We have 14 crystals that contain zirconium and want one with a bulk modulus of 168.09 GPa, give or take 6.00 GPa. The bulk modulus is obtained from MACE-MPA-0+D3(BJ) calculations in MACE 0.3.16, for one candidate after another. The following table collects the volume per atom of the candidates, as found in earlier calculations.

| candidate | structure | volume per atom (Å³) |
|---|---|---|
| Zr3Si3N8 | Pm | 13.532 |
| Zr3Si3N8 | P-6 | 13.130 |
| Y2MgZrO6 | P2_1/c | 12.326 |
| ZrIN | Pmmn | 23.759 |
| ZrHf5N6O3 | Cm | 11.796 |
| ZrHfN2O | Cm | 11.970 |
| ZrHf4S10 | C2/m | 21.663 |
| ZrHfO4 | P-4m2 | 11.309 |
| Zr3Se4S2 | C2/m | 23.703 |
| KScZr2O6 | Amm2 | 14.470 |
| ZrPtS4 | P2/m | 20.289 |
| Sr2ZrPdO6 | Fm-3m | 13.283 |
| Zr5HfSi2O16 | I-4m2 | 10.798 |
| BaSrZrTiO6 | Pmmm | 13.614 |

The choice is guided by what earlier results show for crystals that contain zirconium, namely that a larger volume per atom mostly comes with a lower bulk modulus. Our first choice is ZrIN. Its bulk modulus is 62.11 GPa. To bring the value up, we pick KScZr2O6, whose volume per atom of 14.470 Å³ is smaller. This yields 129.30 GPa. The value is below the target, so we turn to a crystal with a smaller volume per atom. For ZrHf5N6O3, at 11.796 Å³, the result is 192.02 GPa. The linear estimate from the last two results places the target near a volume per atom of 12.816 Å³. The closest remaining candidate is Zr3Si3N8 (P-6), at 13.130 Å³, which yields 114.20 GPa. A linear estimate based on the last two results suggests a volume per atom of about 12.206 Å³. We therefore calculate Y2MgZrO6, whose volume per atom of 12.326 Å³ is the nearest remaining, and find 165.05 GPa. That matches 168.09 GPa within the tolerance, so this crystal is the one sought, found after five runs.